Selecting a crystal by minimum direct gap from crystals of space group R3m

Of 8 crystals of space group R3m, one is sought whose minimum direct gap comes to 1.332 eV, within 0.050 eV. Each candidate is calculated in turn with PBEsol in Quantum ESPRESSO.

The mean atomic mass of the candidates, known in advance, is listed below.

| candidate | mean atomic mass (u) |
|---|---|
| Mg8Se5S3 | 42.84 |
| Al3InP4 | 39.96 |
| Mg3PbS4 | 51.04 |
| CsClO3 | 43.27 |
| ZnSe | 72.18 |
| YScN2 | 40.47 |
| ZnPbTe2 | 131.94 |
| AlCdSbSe | 85.03 |

Among crystals of space group R3m, a higher mean atomic mass has mostly gone with a smaller minimum direct gap in earlier results, and the search uses this as a guide.

The first candidate is YScN2, with a minimum direct gap of 2.179 eV. The result is too high. A crystal with a higher mean atomic mass follows, Mg3PbS4 at 51.04 u, and gives 1.694 eV. The value is too high. With a higher mean atomic mass of 72.18 u, ZnSe is next and gives 1.249 eV. After three runs, no crystal has been found. The results and the guiding rule place the mean atomic mass of the wanted crystal between 51.04 u and 72.18 u. None of the remaining candidates has a mean atomic mass in this interval. The nearest value, 1.249 eV, belongs to ZnSe.